Among 11 crystals that contain barium, we look for a c-axis Drude plasma energy of 2.33 eV with a tolerance of 0.10 eV. The c-axis Drude plasma energy of each candidate is calculated with r2SCAN in the unnamed code, one at a time. Each candidate's volume per atom is known from earlier calculations. The values are:

```
candidate          volume per atom (Å³)
BaNi2As2 (I4/mmm)                 20.08
BaZn3Ga (I4mm)                    21.91
BaAlSi (P-6m2)                    27.90
BaAl3Cu (I4mm)                    21.99
Ba2N (R-3m)                       35.57
BaRh2As2 (I4/mmm)                 21.40
BaAl2AuGe (I4mm)                  22.46
BaAuSi2Ge (I4mm)                  21.51
BaRh2P2 (I4/mmm)                  19.82
BaAlGa (P-6m2)                    30.00
BaIn2AuGe (I4mm)                  25.97
```

To decide which candidate to try, we use what is known about crystals that contain barium. Earlier results show that those with a larger volume per atom mostly have a lower c-axis Drude plasma energy.

The first candidate is Ba2N. Its c-axis Drude plasma energy comes out as 0.56 eV. This is too low, so the next candidate should have a smaller volume per atom. We take BaAlSi, whose volume per atom is 27.90 Å³. It gives 2.31 eV. No further crystals need to be checked, because this result is within the tolerance. This crystal is the one that was looked for.